Screening crystals that contain rhenium for a target formation energy

The search covers 11 crystals that contain rhenium, and ends when a candidate with a formation energy of −0.676 eV/atom, within 0.030 eV/atom, is found. Each rev-vdW-DF2 calculation is done in VASP.

Earlier calculations give the following mean nearest-neighbour distance for the candidates:

```
candidate,mean nearest-neighbour distance (Å)
Re4Te5SeS2 (P3m1),2.586
Re2TeSe2S (P3m1),2.517
VReW2S8 (Imm2),2.384
ReSnSe4 (P-3m1),2.633
ReMoSe3S (P3m1),2.498
ReTeS (Pm),2.496
ReW3Se3S5 (P3m1),2.446
Re3Ge (Pm-3n),2.533
PtReSe4 (P2/m),2.520
ReMoTe3S (P3m1),2.618
ReSeS (P6_3mc),2.448
```

Among crystals that contain rhenium, a larger mean nearest-neighbour distance has mostly gone with a higher formation energy in earlier results. The search uses this to pick the next candidate.

The first calculation, for ReSnSe4, gives a formation energy of −0.097 eV/atom.

As the result is too high, the search moves to a smaller mean nearest-neighbour distance, choosing PtReSe4 (2.520 Å). This gives −0.140 eV/atom.

Since this lies above the target, the next candidate is ReW3Se3S5, with a smaller mean nearest-neighbour distance of 2.446 Å. It gives −0.675 eV/atom.

With this result the crystal sought has been found, and the search ends.